## Minimum direct gap of Al2GaInO6 (R3) as a function of biaxial strain in the (0001) plane

For Al2GaInO6 (R3), we look for the biaxial strain in the (0001) plane at which the minimum direct gap equals 3.288 eV within a tolerance of 0.010 eV. The answer is found by running PBE calculations in FLEUR at several settings. The crystal structures used here had already been relaxed with PBEsol before these calculations were run. Calculations in this data set can be run only at -3.6, -2.4, -1.2 and 0 %, and no intermediate settings are available.

At 0 %, the starting point, the calculation yields 3.172 eV.

The search began at one end of the settings, where the result turned out too low. Only one direction was left open after that, and the following run, at -1.2 %, gave 3.284 eV. As this lies within the tolerance of the target, the search ended at this point.